### Finding the pressure that gives MgSnPbBr6 (P312) a chosen band gap

The question is at which pressure the band gap of MgSnPbBr6 (P312) reaches 1.716 eV, within 0.020 eV. Calculations with PBEsol in the unnamed code answer it. Only the settings 0, 2, 4, 6 and 8 GPa are available for runs.

Starting at 8 GPa gives a value of 1.405 eV. The opening run used the extreme setting at one end. Its value lay below the target. The remaining candidates all lie on one side of it. Of these, 6 GPa comes next. It yields 1.505 eV.

A linear estimate from the last two runs puts the target near 1.8 GPa. The run is made at 2 GPa, the closest setting. The result is 1.664 eV. A straight line through the last two runs reaches the target at about 0.7 GPa. The nearest available setting is 0 GPa. It gives 1.726 eV. This lies within the tolerance, and the search ends.